To find which of 12 crystals of space group Pm came to a shear modulus of 31.5 GPa, within 2.0 GPa, candidates were calculated singly in UPET with PET-OMAD-S+D3(BJ). Below, each candidate is listed with its mean nearest-neighbour distance, taken from earlier calculations.

```
candidate,mean nearest-neighbour distance (Å)
ZrHf3Pb4S12,2.55
Cs4Pb4BrCl11,2.92
Al3GaInAs5,2.44
MgZn2CdTe4,2.64
ZnCd3Te2Se2,2.56
SiGeSnN4,1.81
W2Mo2SeS7,2.39
AlGa2BiN4,1.95
Si7SnC8,1.88
Al3Ga2In5As10,2.48
MgZn2CdSe4,2.45
Cd2Hg2Te3S,2.64
```

For crystals of space group Pm, earlier results indicated that the shear modulus was mostly lower where the mean nearest-neighbour distance was larger. This rule guided the search.

For the first candidate, MgZn2CdTe4, the result was 17.2 GPa. Since the value fell short of the target, the next candidate was ZrHf3Pb4S12, with a smaller mean nearest-neighbour distance of 2.55 Å. Its result was 27.5 GPa. A candidate with a smaller mean nearest-neighbour distance was needed because the result was too low. Al3Ga2In5As10, with 2.48 Å, gave 28.8 GPa. The straight line through the last two points reached the target at a mean nearest-neighbour distance near 2.33 Å. The next candidate was therefore W2Mo2SeS7, whose mean nearest-neighbour distance is 2.39 Å. It gave 51.5 GPa. Taking a linear estimate through the two latest results, the target corresponded to a mean nearest-neighbour distance of about 2.47 Å. MgZn2CdSe4 came nearest with 2.45 Å and gave 19.2 GPa. Too low. The search moved to a smaller mean nearest-neighbour distance and chose Al3GaInAs5, at 2.44 Å, which gave 32.9 GPa. As this crystal met the target of 31.5 GPa, it was taken as the result of the search.